Here's the question. We have 16 crystals that contain niobium. Which one has a formation energy of -0.9441 eV/atom, within 0.0400 eV/atom? We calculate the formation energy with PBE in VASP, one candidate at a time.

We don't have to calculate the mean atomic mass. It's already known for every candidate:

| candidate | mean atomic mass (u) |
|---|---|
| Nb4FeGe (P4/mcc) | 83.35 |
| Sr2NbBiS6 (P4/mmm) | 66.95 |
| Nb4AlC3 (P6_3/mmc) | 54.33 |
| NaLiTaNbO6 (C2) | 39.98 |
| TaNb2Sb (Ama2) | 122.13 |
| Nb2VCN2 (I4mm) | 46.13 |
| TaNb2AlW4 (P4/mmm) | 141.14 |
| Nb3MoSi8 (P2/m) | 49.95 |
| NbV3Ni2B (Fd-3m) | 53.42 |
| TiNbAl2Pt4 (P4/mmm) | 121.88 |
| TiNbNi2Si4 (P2/m) | 46.31 |
| Ti2NbVSi8 (C222) | 38.69 |
| ZrNb2Co9 (I4/mmm) | 67.29 |
| NbAlRu2 (P4/mmm) | 80.51 |
| Nb3Mo (Fm-3m) | 93.67 |
| Nb6GaSb (P-4m2) | 93.61 |

For crystals that contain niobium, a higher mean atomic mass mostly goes with a higher formation energy. That is what earlier results show. So it guides our choice.

Let's begin with NbAlRu2. We get -0.5827 eV/atom.

Too high. So next we want a lower mean atomic mass. That's Sr2NbBiS6, at 66.95 u. It gives -0.9527 eV/atom.

Good. This is the crystal we wanted.